We look for the biaxial strain in the (10-10) plane that brings the density of Si2SnC3 (P3m1) to 4.806 g/cm³ (tolerance 0.010 g/cm³), calculating with PBE in VASP. The choice is limited to -1.2, 0, +1.2 and +2.4 %. Settings in between can't be run.

A first run at 0 % comes out at 4.717 g/cm³. The value so far is too low. Since stretching a crystal usually lowers its density, the next setting to try is −1.2 %. It gives 4.808 g/cm³. Close enough to the target of 4.806 g/cm³. The search ends after two runs. For exactly 4.806 g/cm³, interpolation between the runs gives roughly −1.17 %.